## Finding the biaxial strain in the (0001) plane that gives TaPbS2 (P6_3/mmc) a chosen density

Using PBE in Quantum ESPRESSO 7.5, we look for the biaxial strain in the (0001) plane that brings the density of TaPbS2 (P6_3/mmc) to 8.839 g/cm³, within 0.020 g/cm³. The runs can only be made at the following settings: -2.4, -1.6, -0.8 and 0 %.

At 0 %, the first run gives a value of 8.476 g/cm³.

To correct a value that is too low, we use the fact that stretching a crystal usually lowers its density. This leads to -1.6 %, and the run gives 8.708 g/cm³.

Following a straight line through the last two points, the target should lie near -2.50 %. So the next run is at -2.4 %, the closest setting, and gives 8.833 g/cm³.

That is close enough to 8.839 g/cm³, and no further runs are needed.